### Tuning the Grüneisen parameter of TiB2 (P6/mmm) by share of Ti replaced by Hf

The question is which share of Ti replaced by Hf brings the Grüneisen parameter of TiB2 (P6/mmm) to 1.282, within 0.004. It is answered by PBEsol calculations carried out with Quantum ESPRESSO. Runs are available at 0, 33.3, 66.7 and 100 % and at no intermediate or further settings.

The first run, at 33.3 %, gives 1.317. The result is too high. A second run at 66.7 % is needed to see the direction of the change and gives 1.335.

The last step went in the wrong direction, so the next run is at 0 %, on the other side. It gives 1.281. Since this is close enough to 1.282, the search is complete.